# A crystal with a given density among crystals that contain antimony

We look among 11 crystals that contain antimony for a density of 5.47 g/cm³ within 0.30 g/cm³, calculating one candidate after another with PBE in SIESTA. The table gives the known mean atomic mass for every candidate.

| candidate | mean atomic mass (u) |
|---|---|
| AlIn3Sb2As2 (Pm) | 95.6 |
| GaIn2Sb2As (P3m1) | 103.0 |
| La2SbP (P4/mmm) | 107.6 |
| Al3GaSb2As2 (Fmm2) | 68.0 |
| Y4Bi3Sb (Pm-3m) | 138.0 |
| AlGaIn2Sb4 (R3m) | 101.7 |
| Ga3In3SbAs5 (Pm) | 87.5 |
| AlGa4SbAs4 (R3m) | 72.7 |
| Ir2Sb (antifluorite) | 168.7 |
| AlGa3Sb3P (Cm) | 79.1 |
| Hf6BiSb (P-6m2) | 175.2 |

The choice is guided by earlier results for crystals that contain antimony: a higher mean atomic mass mostly means a higher density.

Hf6BiSb comes first and yields 12.99 g/cm³. Above the target, so a lower mean atomic mass is needed: AlGaIn2Sb4, at 101.7 u, gives 5.02 g/cm³. A straight line through the last two results puts the target at a mean atomic mass of about 105.8 u. Nearest among those left is La2SbP (107.6 u), which gives 5.64 g/cm³. The result meets 5.47 g/cm³ within the tolerance, and this crystal is the one looked for.